**The density of Ba2TiSnO6 (Fm-3m) as a function of the pressure**

To find the pressure that brings the density of Ba2TiSnO6 (Fm-3m) to 7.002 g/cm³ within 0.010 g/cm³, a series of PBEsol calculations was run in GPAW 26.7.0. Calculations are, however, available only at 0, 2, 4, 6 and 8 GPa, so the answer must be drawn from these settings alone.

We begin at 4 GPa, which gives 6.861 g/cm³.
6 GPa is the setting taken next. The reasoning is straightforward: the value is at present too low, and pressure raises the density. At 6 GPa the calculation gives 6.934 g/cm³.
On a linear estimate, the target should be met at approximately 7.9 GPa. The closest setting on offer is 8 GPa, and there the result is 7.005 g/cm³.
As this is within the tolerance of the target, the search is complete, having required three runs in all.